**Finding the biaxial strain in the (0001) plane at which SiC (P-6m2) reaches a wanted volume per atom**

The task is to find the biaxial strain in the (0001) plane that brings the volume per atom of SiC (P-6m2) to 12.99 Å³ within 0.02 Å³. I use LDA in VASP 6.6.1 for each run. For the calculations, I am limited to -1.5, -1, -0.5 and 0 %.

My first calculation is at 0 %, and the result is 13.22 Å³.

With the value too high, I use the fact that stretching a crystal usually gives it more volume and pick -1 % next. This gives 13.00 Å³.

The result lies within the tolerance, and I end the search.